A Debye temperature of 615 K, to within 20 K, is sought among 10 crystals of space group R3. One candidate at a time is calculated with PET-OMat-S+D3(BJ) in UPET.

The candidates are listed below together with their known mean atomic mass.

| candidate | mean atomic mass (u) |
|---|---|
| Co4Sb3AsS4 | 67.01 |
| Sr2CaGa3Si3H3 | 42.65 |
| AlGa4InSb6 | 95.94 |
| Sc2AlN3 | 26.49 |
| Li7VO6 | 13.97 |
| Li2ZrSeO6 | 28.01 |
| Y4AlGaN6 | 44.70 |
| Y2GaN3 | 48.26 |
| Sr2CaGa3Sn3H3 | 65.30 |
| Zr3Si3N8 | 33.57 |

In earlier results for crystals of space group R3, the mean atomic mass and the Debye temperature mostly change in opposite directions: a higher mean atomic mass is accompanied by a lower Debye temperature. The choice of candidates follows this trend.

A first calculation is made for AlGa4InSb6, giving 233 K.

Too low a value calls for a lower mean atomic mass, and Sr2CaGa3Si3H3, with 42.65 u, is calculated next, yielding 431 K.

As the value lies below the target, Sc2AlN3 is selected, having a lower mean atomic mass of 26.49 u. It gives 601 K.

This crystal is accordingly taken as the one that was looked for, and no further crystals are examined.